Finding a given density within crystals of space group P6_422

Target: a density of 2.56 g/cm³, within 0.30 g/cm³. Candidates: 10 crystals of space group P6_422. Method: PBE in the unnamed code, one candidate per run. The mean atomic mass is already known for every candidate:

<table>
<tr><th>candidate</th><th>mean atomic mass (u)</th></tr>
<tr><td>VSi2</td><td>35.7</td></tr>
<tr><td>Sb</td><td>121.8</td></tr>
<tr><td>Si</td><td>28.1</td></tr>
<tr><td>BeH2</td><td>3.7</td></tr>
<tr><td>WSi2</td><td>80.0</td></tr>
<tr><td>C</td><td>12.0</td></tr>
<tr><td>B</td><td>10.8</td></tr>
<tr><td>TaSi2</td><td>79.0</td></tr>
<tr><td>NbSi2</td><td>49.7</td></tr>
<tr><td>BAs</td><td>42.9</td></tr>
</table>

Within crystals of space group P6_422, earlier results indicate that the density is mostly higher where the mean atomic mass is higher. This guides which candidate comes next.

The first candidate is WSi2, with a density of 9.75 g/cm³. Too high, so the search moves to a lower mean atomic mass and takes BeH2 (3.7 u), which yields 0.70 g/cm³. A linear estimate gives a mean atomic mass of about 19.4 u for the target. Among those left, C with 12.0 u is closest, and its value is 3.63 g/cm³. The last two results, joined by a straight line, place the target at a mean atomic mass of about 9.0 u. B, at 10.8 u, is nearest and gives 2.54 g/cm³. The search ends here. This crystal meets the target of 2.56 g/cm³.